This part of the work searches over shear strain between [11-20] and [0001] for MnB2 (P6/mmm) until its mean nearest-neighbour distance matches 1.8567 Å to within 0.0010 Å, using MACE-MPA-0 calculations in MACE 0.3.16. For now, the set of settings we can run is limited to 0, +2.25, +4.5 and +6.75 %.

At +2.25 %, the starting point, the result is 1.8715 Å.
Since the value is too high and one run can't show the direction, we checked 0 % as well, which gives 1.8786 Å.
A straight line through the last two runs reaches the target at about +6.9 %. The nearest setting we can use is +6.75 %, which gives 1.8571 Å.
This is close enough to the target of 1.8567 Å, and we stop after three runs.